Here I look among 15 point defects in crystals that contain molybdenum for one with a change in volume per atom of -0.42 % within 0.10 %, calculating each candidate in turn with PET-OMat-S+D3(BJ) in UPET 0.3.1.

I start from the distances to the site's neighbours found in earlier calculations, listed here for each candidate.

| candidate | crystal structure | defect | mean distance to neighbours (Å) |
|---|---|---|---|
| W3MoSe6S2 | Pm | As-doped, cell of 24 atoms | 2.5671 |
| Mo4TeS7 | Pm | 25% Fe | 2.3838 |
| WMoSe3S | P3m1 | Ga-doped, cell of 36 atoms | 2.5219 |
| MoSeS | P6_3mc | P-doped, cell of 24 atoms | 2.4339 |
| WMo3Se5S3 | P3m1 | As-doped, cell of 36 atoms | 2.5635 |
| W3MoS8 | Pmm2 | As-doped, cell of 24 atoms | 2.5640 |
| Mo4TeSe5S2 | P3m1 | 6.67% Cl | 2.5067 |
| WMoTeS3 | P3m1 | In-doped, cell of 24 atoms | 2.5593 |
| WMo2Se3S3 | Cm | Br-doped, cell of 27 atoms | 2.5903 |
| Mo2TeSe3 | P3m1 | Al-doped, cell of 24 atoms | 2.5553 |
| W2Mo2Se5S3 | P3m1 | Bi-doped, cell of 36 atoms | 2.8150 |
| WMoS4 | Pmma | Nb-doped, cell of 24 atoms | 2.4457 |
| WMo3TeSe7 | Cm | S-doped, cell of 24 atoms | 2.4100 |
| WMo3Se6S2 | Cm | Cr-doped, cell of 24 atoms | 2.4032 |
| Mo4Se5S3 | Pm | 10% As | 2.5642 |

Earlier results for point defects in crystals that contain molybdenum show that those with a larger distance to the site's neighbours mostly have a larger change in volume per atom. I use this to choose the next candidate.

I start with Al-doped Mo2TeSe3, whose change in volume per atom comes out as 0.78 %.

The result is above the target. Next I try Nb-doped WMoS4, whose distance to the site's neighbours is smaller (2.4457 Å), and obtain 0.71 %.

Too high. I move to a smaller distance to the site's neighbours and choose Mo4TeS7 with 25% Fe (2.3838 Å), which gives -2.95 %.

A linear estimate from the last two results gives a distance to the site's neighbours of about 2.4266 Å. The closest remaining candidate is P-doped MoSeS (2.4339 Å), which yields -0.45 %.

This crystal is the answer, and I need no further candidates.